Using PBE in VASP, we search for the biaxial strain in its plane at which the minimum optical phonon frequency of PtS2 (single layer) lies within 0.70 cm⁻¹ of 283.53 cm⁻¹. We are restricted to the settings 0, +1.2, +2.4 and +4.8 %, and no other runs can be performed.

We begin at 0 % and obtain 287.68 cm⁻¹. The first run sat at the very edge of the available settings, and its value came out too high. That leaves only one direction in which to move, so the next run uses +1.2 %. The result is 284.85 cm⁻¹. We are closer but not yet there, so we continue in the same direction to +4.8 %, where we find 264.52 cm⁻¹. With the target bracketed by the runs at +1.2 % and +4.8 %, we take +2.4 % as the next setting and find 281.29 cm⁻¹. The settings +1.2 % and +2.4 % are neighbours among those available, and the target of 283.53 cm⁻¹ lies between their results, yet neither result falls within the tolerance. The closer of the two is +1.2 %, with 284.85 cm⁻¹. A straight line drawn between the two results would reach the target at about +1.6 %.